The target is a mean nearest-neighbour distance of 2.83 Å for Ta2HgMo (Heusler), within 0.01 Å. The setting to vary is the pressure. Each run uses PET-OMat-S in UPET. Only the following settings can be computed: 0, 4, 8 and 12 GPa.

At 0 GPa, the first run yields 2.86 Å.

The value so far is too high. We know that pressure usually brings the atoms closer together. The next setting is therefore 4 GPa. It gives 2.85 Å.

A straight line through the last two runs reaches the target at about 12.0 GPa. The nearest available setting is 12 GPa. It gives 2.81 Å.

A linear estimate puts the target at about 8.0 GPa. The closest setting we can use is 8 GPa. This yields 2.83 Å.

The result is close enough to 2.83 Å. No further run is needed.